Here it is shown how one of 12 crystals that contain tin can be found with a Young's modulus within 9.00 GPa of 260.78 GPa. Each calculation is made with MACE-MPA-0 in MACE 0.3.16 and covers a single candidate. Earlier calculations have provided the mean nearest-neighbour distance of all candidates. They are collected in the following table.

```
candidate    structure  mean nearest-neighbour distance (Å)
Mn3Fe3GeSn       P-6m2                                2.544
Si2GeSnO8         Cmmm                                1.841
Ga2Ni3Sn2           Cm                                2.504
Sn3N4            Fd-3m                                2.126
Si4GeSn             Cm                                2.401
Ba4SnPbO8         P2/m                                2.330
Cd2SiSnO6        Fm-3m                                1.993
HfPtSn2Se8        C2/m                                2.613
Sn2SeO3           R-3m                                2.236
MgSnS3              Cm                                2.521
Li8Cd4Pd3Sn      Pm-3m                                2.735
V2SiSnO8          Imm2                                1.865
```

The choice of candidates can be guided by earlier results for crystals that contain tin. In those, the Young's modulus was mostly lower when the mean nearest-neighbour distance was larger.

The search is started with Si2GeSnO8. Its Young's modulus comes out as 354.49 GPa. The result lies above the target. For this reason Sn3N4 is taken next, as its mean nearest-neighbour distance is larger (2.126 Å). A value of 203.28 GPa is obtained. From the last two results, a straight line suggests a mean nearest-neighbour distance of about 2.018 Å. The candidate closest to this is Cd2SiSnO6, with 1.993 Å, and a value of 76.50 GPa is found. For Cd2SiSnO6, the result moved away from the target rather than towards it. It can be seen that mean nearest-neighbour distance is not the only thing that matters. The search is therefore carried on. A smaller mean nearest-neighbour distance should bring the value up, so V2SiSnO8 is chosen, with 1.865 Å. Its result is 264.27 GPa. This crystal is therefore the one that was looked for, and the search is complete.